## Setting the mean nearest-neighbour distance of SiGe (P3m1) by adjusting the biaxial strain in the (0001) plane

At what biaxial strain in the (0001) plane does SiGe (P3m1) get a mean nearest-neighbour distance of 2.4242 Å, within 0.0010 Å? Calculations with PBE in GPAW answer that. The available runs are at -0.8, 0, +0.8 and +1.6 %, and computing at any other setting was not possible.

At 0 %, the first calculation comes out at 2.4073 Å.

So far the result is too low, and stretching a crystal usually moves its atoms apart. That points to +1.6 %, and running it gave 2.4249 Å.

That is within tolerance of the target, so the search stops here.

By interpolation between the runs, the setting for exactly 2.4242 Å is near +1.536 %.